## Search among crystals of three elements for a given minimum direct gap

Among 10 crystals of three elements, the workflow seeks one with a minimum direct gap within 0.200 eV of 3.424 eV, calculating the minimum direct gap with HSEsol in VASP for one candidate at a time. Geometries were relaxed with PBEsol in a preceding step. Each candidate is listed with its known mean atomic mass:

```
candidate,structure,mean atomic mass (u)
LiAuS,P6_3/mmc,79
YTaO4,P2/c,56
CsCu2Br3,Cmcm,83
MgP2O6,P4_2/mnm,20
CsGeBr3,R3m,89
LaSb5O12,R-3m,52
HfPtGe,half-Heusler,149
Cd3TeSe2,P3m1,104
Ti2N2O,Cmc2_1,28
NaLi2Sb,Heusler,40
```

For crystals of three elements, the minimum direct gap is mostly smaller where the mean atomic mass is higher, according to earlier results. The next candidate is chosen on this basis. The search starts with CsGeBr3, whose minimum direct gap comes out as 0.843 eV. Too low. A candidate with a lower mean atomic mass is next, NaLi2Sb (40 u), which gives 2.500 eV. To raise the result, MgP2O6 is tried, with a lower mean atomic mass of 20 u. It gives 4.559 eV. The last two results give a linear estimate of about 31 u for the mean atomic mass, so Ti2N2O, at 28 u, is next. It gives 3.286 eV. This crystal is the match, found after four runs.